**The strain normal to the plane of ZnSe (zinc blende) as a function of biaxial strain in the (001) plane**

I now ask what biaxial strain in the (001) plane brings the strain normal to the plane of ZnSe (zinc blende) to -3.9 %, allowing a tolerance of 0.4 %. To find out, I carried out a series of PBEsol calculations in Quantum ESPRESSO. Calculations are available only at the following settings: -3, -1.5, +1.5 and +3 %.

I started the search at -1.5 %, where the value comes out as 1.8 %. The value so far is too high. Since a crystal that is stretched in a plane usually gets thinner across it, I move to +1.5 %, which gives -1.8 %. A linear estimate from the last two results places the target near +3.2 %. I therefore ran at +3 %, the closest setting available, which gives -3.7 %. With this result inside the tolerance, no further runs are needed. The search took three runs.